Using PBE in VASP 6.6.1, I searched for the share of F replaced by H at which the density of MgZnF4 (P-42_1m) equals 3.00 g/cm³, within a tolerance of 0.06 g/cm³. Runs are possible only at the following settings: 0, 12.5, 62.5, 75 and 100 %.

The starting point was 62.5 %, where the result was 3.22 g/cm³.
This value is too high. As one run does not show which way to go, I tried 12.5 % next, which gave 3.77 g/cm³.
Drawing a straight line through the last two results, one arrives at about 83 %. The closest setting available is 75 %, and it gave 3.03 g/cm³.
As this is within the tolerance, no further runs were needed. The search took three runs in total.